A search over pressure for a given volume per atom in CaPd2 (cubic Laves)

To see at which pressure CaPd2 (cubic Laves) attains a volume per atom of 18.89 Å³, within 0.08 Å³, we run a sequence of calculations with r2SCAN in VASP. We should keep in mind that runs can only be made at the following settings: 0, 4, 8 and 12 GPa.

At 4 GPa, the starting point, the result is 18.22 Å³.

The value so far is too low. Since pressure lowers the volume per atom, the next setting should lie on the side this indicates, and so we take 0 GPa, which gives 18.88 Å³. With this the target of 18.89 Å³ is reached within the tolerance, and the search ends after two runs.